**Adjusting biaxial strain in the (0001) plane to reach a set mean nearest-neighbour distance for BiFeO3 (R3c)**

Search over the biaxial strain in the (0001) plane for BiFeO3 (R3c), target mean nearest-neighbour distance 2.035 Å, tolerance 0.001 Å. Method PBE, program VASP. Runs can be set up at 0, +1, +2 and +3 %. Intermediate settings are not possible.

Starting at +2 %, the result is 2.033 Å. With the value too low, +3 % is taken next, since stretching a crystal usually moves its atoms apart. Obtained: 2.035 Å. That meets the target 2.035 Å within tolerance. Search stopped after two runs.